Which of 10 point defects in crystals that contain arsenic reaches a change in volume per atom of 3.018 %, within 0.100 %? To answer this, the change in volume per atom is calculated with r2SCAN in the unnamed code, one candidate after another. Earlier calculations have already provided the distance to the site's neighbours for every candidate, and these values are collected below.

| candidate | crystal structure | defect | mean distance to neighbours (Å) |
|---|---|---|---|
| Al7GaAs8 | P-4m2 | Pb-doped, cell of 32 atoms | 2.7607 |
| Mg2AsI | P3m1 | Al-doped, −0.75% biaxial strain in the (0001) plane, cell of 36 atoms | 2.4200 |
| MgSnAsP | I2_12_12_1 | In-doped, cell of 32 atoms | 2.5975 |
| ZnSnAs2 | I-42d | Pb-doped, cell of 32 atoms | 2.7018 |
| Cu3AsS4 | I-42m | Br-doped, cell of 32 atoms | 2.6242 |
| Ga4SbAsP2 | R3m | Sn-doped, cell of 32 atoms | 2.5600 |
| AlGaIn2Sb3As | Cm | Si-doped, cell of 32 atoms | 2.5743 |
| MoAs | P6_3/mmc | Sb-doped, cell of 32 atoms | 2.7222 |
| SrNiAgAs2 | I-4m2 | 10% P, +2% biaxial strain in the (001) plane | 2.3905 |
| SrPd2As2 | P4/mmm | 12.5% In | 2.7433 |

Earlier results for point defects in crystals that contain arsenic show that those with a larger distance to the site's neighbours mostly have a larger change in volume per atom, and this trend guides the choice of candidates.

The first candidate is SrPd2As2 with 12.5% In, and its change in volume per atom is calculated to be 4.480 %. The result lies above the target, so the next candidate should have a smaller distance to the site's neighbours. This is Br-doped Cu3AsS4, whose distance to the site's neighbours is 2.6242 Å, and it yields 2.144 %. From a straight line through the last two results, the target should correspond to a distance to the site's neighbours of roughly 2.6688 Å, and the nearest remaining candidate, Pb-doped ZnSnAs2 with 2.7018 Å, gives 0.661 %. Contrary to what the rule of thumb suggests, the value for Pb-doped ZnSnAs2 lies further from the target, and the distance to the site's neighbours clearly does not account for everything. The search proceeds nonetheless. With the value too low, the next choice is Sb-doped MoAs, which has a larger distance to the site's neighbours of 2.7222 Å and gives 2.973 %. With this result, the crystal in question is identified as the one that was sought, after four runs in total.